We ask at which strain along [0001] under uniaxial stress the volume per atom of GaCuO2 (R-3m) reaches 10.93 Å³, within 0.01 Å³, and answer this with calculations using PBEsol in ABINIT. We restrict the runs to 0, +1.2, +2.4 and +3.6 %, and no intermediate settings are computed.

At +3.6 %, the first calculation yields 11.05 Å³. The value so far is too high. Since stretching a crystal usually gives it more volume, the search moves to +2.4 %, which gives 10.99 Å³. Drawing a straight line through the two latest results puts the target near +1.2 %. At +1.2 %, the closest setting on offer, the result is 10.94 Å³. This is within the tolerance of the target value, so the search ends.